Bi2Te2Se (single layer): adjusting biaxial strain in its plane to reach a chosen band gap

This search fixes the biaxial strain in its plane for which Bi2Te2Se (single layer) reaches a band gap of 1.38 eV, give or take 0.02 eV. Calculations: HSE06@PBE, GPAW 26.7.0. We take structures that were relaxed beforehand with PBE, not with the method of these calculations. The only settings we can calculate are 0, +1, +2 and +3 %.

We start at 0 % and get 1.48 eV.

The value from the first run, at an end of the range, is too high. The search therefore continues on the remaining side with +2 %, and the result is 1.33 eV.

We fit a straight line to the last two runs, which hits the target near +1.3 %. The run at +1 %, closest to that, gives 1.41 eV.

The target of 1.38 eV lies between the results for +1 % and +2 %, which are neighbouring settings, but neither result falls within the tolerance. The closest is +1 %, with 1.41 eV. A straight line between the two results reaches the target at about +1.4 %. The search ends without a match.